Among 11 films that contain sulfur, we are looking for an ionisation energy of 4.469 eV, within 0.100 eV, calculating one candidate after another with WC in SIESTA 5.4.2.

The table below collects the mean nearest-neighbour distance of each candidate, taken from earlier calculations.

```
candidate          crystal structure                    film  mean nearest-neighbour distance (Å)
Cd3Se2S(10-10)                     –  11 Å, S at the surface                               2.5424
Zn2TeS(11-20)                    R3m                   4.0 Å                               2.3624
Rb2S(111)                          –  9 Å, Rb at the surface                               3.3129
RbKS(111)                          –   9 Å, K at the surface                               3.3021
CsRbS(111)                         –  9 Å, Cs at the surface                               3.3353
SnS2(110)                      I-42d                   7.8 Å                               2.3708
HgS(10-10)                  wurtzite                  14.4 Å                               2.5149
SnPbTeS(11-20)                   R3m                   6.5 Å                               2.7613
PbS(001)                   rock salt                   9.0 Å                               2.8858
Mg2Zn2SeS3(11-20)               P3m1                   5.9 Å                               2.3580
ZnS(10-10)                  wurtzite                  13.1 Å                               2.2987
```

Previous calculations on films that contain sulfur show a pattern: where the mean nearest-neighbour distance is larger, the ionisation energy is mostly lower. This steers our choice.

Starting with HgS(10-10), we get an ionisation energy of 5.485 eV. The value is too high, so we went for SnPbTeS(11-20), which has a larger mean nearest-neighbour distance of 2.7613 Å. It gives 4.415 eV. This is the one we were looking for, found after two runs.